Target: a change in volume per atom of 0.930 %, within 0.200 %, among 11 cadmium-doped crystals that contain carbon. Candidates are calculated sequentially with PET-OMat-S in UPET.

For reference, the table below lists the distance to the site's neighbours of every candidate, taken from earlier calculations.

<table>
<tr><th>candidate</th><th>crystal structure</th><th>defect</th><th>mean distance to neighbours (Å)</th></tr>
<tr><td>MgCO3</td><td>R-3c</td><td>Cd-doped, cell of 40 atoms</td><td>2.30</td></tr>
<tr><td>TiV3Al2C2</td><td>P3m1</td><td>Cd-doped, cell of 32 atoms</td><td>2.89</td></tr>
<tr><td>Ti2InC</td><td>P6_3/mmc</td><td>Cd-doped, cell of 32 atoms</td><td>3.10</td></tr>
<tr><td>CuCSN</td><td>P6_3mc</td><td>Cd-doped, cell of 32 atoms</td><td>2.15</td></tr>
<tr><td>NaIn2TlC2</td><td>P-6m2</td><td>Cd-doped, cell of 24 atoms</td><td>3.67</td></tr>
<tr><td>Ga2CS</td><td>R3m</td><td>Cd-doped, cell of 28 atoms</td><td>2.29</td></tr>
<tr><td>CuBC4N4</td><td>P-43m</td><td>Cd-doped, cell of 40 atoms</td><td>2.18</td></tr>
<tr><td>Ta2AlC</td><td>P6_3/mmc</td><td>Cd-doped, cell of 32 atoms</td><td>3.03</td></tr>
<tr><td>Al2TeC</td><td>R3m</td><td>Cd-doped, cell of 64 atoms</td><td>2.19</td></tr>
<tr><td>SiC</td><td>zinc blende</td><td>Cd-doped, cell of 54 atoms</td><td>2.16</td></tr>
<tr><td>TaC</td><td>rock salt</td><td>Cd-doped, cell of 54 atoms</td><td>2.34</td></tr>
</table>

The search draws on a trend seen in earlier results for cadmium-doped crystals that contain carbon, where a larger distance to the site's neighbours mostly comes with a smaller change in volume per atom.

The calculation for Cd-doped Ti2InC, the first candidate, yields a change in volume per atom of 0.028 %. As the value falls short of the target, a crystal with a smaller distance to the site's neighbours is chosen next. This is Cd-doped TiV3Al2C2, at 2.89 Å, and the result is 1.441 %. Drawing a straight line through the two most recent results points to a distance to the site's neighbours near 2.97 Å. We therefore try Cd-doped Ta2AlC (3.03 Å) and obtain 1.099 %. That matches the target within the tolerance, and the search stops.